CoNi4Si10 (I4/m): finding the right pressure for a target mean nearest-neighbour distance

So for CoNi4Si10 (I4/m), we're looking for the pressure where the mean nearest-neighbour distance comes out at 2.27 Å, within 0.01 Å. The runs are PBEsol, done in SIESTA 5.4.2. The choices are 0, 2.5, 5 and 10 GPa. Those are the only settings we can run.

We start at 0 GPa. That gives 2.31 Å. So far the value is too high. We know that pressure usually brings the atoms closer together. So the next setting is 2.5 GPa. It gives 2.30 Å. A linear estimate from the last two runs says about 10.0 GPa. Closest available is 10 GPa. It gives 2.27 Å. That is close enough to 2.27 Å. The search is done after three runs.